## A mean nearest-neighbour distance to order: picking from crystals of four elements

To find which of 11 crystals of four elements reaches a mean nearest-neighbour distance of 2.5796 Å, to within 0.0200 Å, the candidates go through LDA calculations in VASP one at a time.

The mean atomic mass of every candidate is already known and listed below.

| candidate | mean atomic mass (u) |
|---|---|
| MgZn4SeS4 (R3m) | 49 |
| ZrHfTi2Si4 (Pm) | 60 |
| CuAgAuSn (F-43m) | 122 |
| Ag2SiTeO6 (R3) | 47 |
| Fe2Ni2Pd3Ir (Pmmm) | 93 |
| Ca4Hf3SnO12 (P-1) | 50 |
| BaCaZr2O6 (Fm-3m) | 46 |
| Sr3ZrHf2O9 (P4/mmm) | 57 |
| Si4Ge4SnC (R3m) | 53 |
| Ga2In2SbAs3 (Amm2) | 89 |
| HfTi2Pb3O9 (Cm) | 69 |

The search is guided by earlier results for crystals of four elements, in which a higher mean atomic mass usually came with a larger mean nearest-neighbour distance.

Calculated first, Si4Ge4SnC yields a mean nearest-neighbour distance of 2.2646 Å. Since the result is too low, the search turns to Ga2In2SbAs3, whose mean atomic mass is higher at 89 u. Its result is 2.5213 Å. The last two results, taken along a straight line, suggest a mean atomic mass of about 97 u. Among the remaining candidates, Fe2Ni2Pd3Ir with 93 u lies closest. Its result is 2.5692 Å. That is close enough to the target to end the search, after three runs, with this crystal.